Task: find which of 12 crystals that contain oxygen has a band gap of 4.17 eV, within 0.20 eV. The band gap is calculated for one candidate at a time, with G0W0@HSE06 in VASP. All geometries come from a prior relaxation with PBEsol. Candidates and their known mean atomic mass:

```
candidate   structure  mean atomic mass (u)
Ti2N2O         Cmc2_1                 27.95
MgZn3Ge2O8       R-3m                 35.26
In2Ag2S3O          Pm                 69.69
Li4GeO4          Cmcm                 18.27
Hf2N2O         I4/mmm                 80.20
GeO2         P4_12_12                 34.88
Zn2GeO4        spinel                 38.20
SiO2         P4_12_12                 20.03
Mg3ZnGe2O8       R-3m                 29.40
SrMnSeO6         P312                 35.28
Mg2GeO4        spinel                 26.46
Sr3ZrTi2O9      P-3m1                 39.59
```

Earlier results on crystals that contain oxygen are used here. In that group, the band gap is mostly smaller where the mean atomic mass is higher.

The first run is on Li4GeO4. It gives 7.68 eV. The result is above target. We move to a higher mean atomic mass and pick Sr3ZrTi2O9 (39.59 u). Result: 4.26 eV. That matches the target of 4.17 eV. This is the crystal sought.